# Searching crystals of space group Fmmm for a target maximum zone-centre phonon frequency without LO shift

The aim is to identify one of 11 crystals of space group Fmmm with a maximum zone-centre phonon frequency without LO shift of 277 cm⁻¹, accurate to 10 cm⁻¹, and PBE calculations in VASP are carried out candidate by candidate. The table below gives the mean atomic mass of each candidate, which is known beforehand.

\begin{tabular}{lr}
\hline
candidate & mean atomic mass (u) \\
\hline
SiSn & 73.4 \\
TaNb2 & 122.3 \\
ZrNb2 & 92.3 \\
TaW2 & 182.9 \\
HfTaSi & 129.2 \\
NbMo2 & 94.9 \\
W2MoSi6 & 70.2 \\
WMo2 & 125.2 \\
Ta2Mo & 152.6 \\
SiGe & 50.4 \\
In2TeS & 97.3 \\
\hline
\end{tabular}

Earlier results for crystals of space group Fmmm point to a common trend: where the mean atomic mass is higher, the maximum zone-centre phonon frequency without LO shift is mostly lower. This relation guided the choice of candidates.

1. TaNb2 is taken as the first candidate and yields 157 cm⁻¹.
2. The value lies below the target, which points to a candidate whose mean atomic mass is lower. For SiSn, with 73.4 u, the result is 399 cm⁻¹.
3. On a linear estimate from the two latest results, the target corresponds to a mean atomic mass of roughly 98.1 u, so In2TeS (97.3 u), the closest of those left, is calculated next and yields 296 cm⁻¹.

Taken together, the results obtained so far and the rule that guided the search place the desired crystal at a mean atomic mass between 97.3 u and 122.3 u, yet none of the untried candidates falls within that window. The closest value came from In2TeS, at 296 cm⁻¹.